**Adjusting the pressure to obtain a chosen minimum direct gap for Al2B3P2N3 (Cm)**

To find out at which pressure the minimum direct gap of Al2B3P2N3 (Cm) equals 1.49 eV to within 0.01 eV, a series of LDA calculations was run in SIESTA 5.4.2. These calculations start from crystal structures which had been relaxed with r2SCAN beforehand. Only the settings 0, 5, 10, 15 and 20 GPa were available for the runs.

At 0 GPa, the first calculation gives 1.53 eV. Run one used an end setting and came out too high. That leaves settings on one side only. Next is 10 GPa, which gives 1.44 eV. The last two runs give a straight line that meets the target at roughly 4.4 GPa, and the run at the closest available setting, 5 GPa, gives 1.49 eV. That is within the tolerance, so this run concluded the search.